**Determination of the biaxial strain in the (0001) plane at which RuMo (WC type) attains a specified volume per atom**

This entry documents a search for the biaxial strain in the (0001) plane at which RuMo (WC type) attains a volume per atom of 14.515 Å³ (tolerance 0.040 Å³), using r2SCAN+SOC in the unnamed plane-wave code. The search is restricted to the computed settings, namely -1.2, 0, +1.2 and +2.4 %.

The run at +1.2 %, the first of the series, gives 14.771 Å³. As stretching a crystal usually gives it more volume, and the value obtained so far was too high, the search continued with −1.2 %. The result was 14.280 Å³.

A linear estimate from the last two results places the target near −0.1 %. The closest setting, 0 %, gives 14.528 Å³. This value lies within the tolerance of the target, and the search stops after three runs.